Which of 12 crystals of four elements has a formation energy of -1.8439 eV/atom, within 0.0800 eV/atom? Candidates are calculated one after another with PBEsol, run in VASP.

Known mean nearest-neighbour distance of the candidates, from previous calculations:

| candidate | structure | mean nearest-neighbour distance (Å) |
|---|---|---|
| WMoTe2O12 | P4/mmm | 1.891 |
| Ba2Ag2TeC | P-6m2 | 2.788 |
| Zn2SiSnO6 | P2_1/c | 1.870 |
| LuVPb2O6 | P4/mmm | 2.123 |
| SrSn2PbO6 | P-6m2 | 2.234 |
| CuPtIrRu | P4mm | 2.628 |
| ErYCdHg | F-43m | 3.185 |
| Ca3FeCu2O6 | P4/mmm | 2.045 |
| Hf3Nb2Mo3N8 | Pm | 2.201 |
| K2CrAgBr6 | Fm-3m | 2.759 |
| MgZnW2N4 | Imm2 | 2.125 |
| LiVPO5 | Aem2 | 1.623 |

Previous results for crystals of four elements indicate that a larger mean nearest-neighbour distance mostly comes with a higher formation energy. Candidates were chosen with this in mind.

The search starts with Hf3Nb2Mo3N8, for which a formation energy of -1.1281 eV/atom is obtained.

The value lies above the target. A smaller mean nearest-neighbour distance is therefore sought, and Zn2SiSnO6, at 1.870 Å, gives -1.8752 eV/atom.

This crystal meets the target. The search was completed in two runs.